Which of 12 crystals that contain sulfur has a minimum direct gap of 1.08 eV, within 0.06 eV? We calculate the minimum direct gap with WC in GPAW 26.7.0, one candidate at a time. The structures used here were relaxed beforehand with PBE, another method.

The table below gives the mean atomic mass of each candidate, which we know beforehand.

```
candidate,structure,mean atomic mass (u)
Ge2Bi2Te4S,Cm,122.85
Pb2SeS,P4/mmm,131.36
As2TeS2,I4_1md,68.31
LiZrCuS3,Cmcm,42.98
ZnPbSeS,P3m1,95.90
Zn2SeS,P3m1,60.45
CsCu3S2,P-3m1,64.61
CdPbSeS,P6_3mc,107.66
PbS,rock salt,119.63
CdPbS2,P3m1,95.93
Ga2TeS2,I4_1md,66.23
Sc2GeTe3S,Imm2,82.49
```

Earlier results for crystals that contain sulfur show that those with a higher mean atomic mass mostly have a smaller minimum direct gap. We can use this to guide our choice. We start with PbS. The calculation gives 0.41 eV. The result is below the target. Following the rule of thumb, we move to a lower mean atomic mass and choose CdPbS2 (95.93 u), which gives 1.78 eV. A linear estimate from the last two results suggests a mean atomic mass of about 108.04 u. Among the crystals still left, CdPbSeS is nearest, at 107.66 u. Its result is 1.10 eV. This lies within the tolerance, so the search ends with this crystal.